Calculations with PBEsol in VASP 6.6.1 are used to track down the strain along [100] under uniaxial stress at which the density of Zr2NbWC4 (C2/m) comes to 9.081 g/cm³, allowing a margin of 0.010 g/cm³. Runs are available at -2.4, -1.2, 0, +1.2 and +2.4 % and at no other settings.

The first run, at 0 %, gives 9.135 g/cm³. So far the result is too high. Physics offers a guide here: stretching a crystal usually lowers its density. Following that hint, the next run uses +2.4 % and yields 9.025 g/cm³. Fitting a straight line to the last two points puts the target near +1.2 %. At +1.2 %, the nearest setting available, the result is 9.080 g/cm³. That is within the tolerance, so the search ends there, after three runs.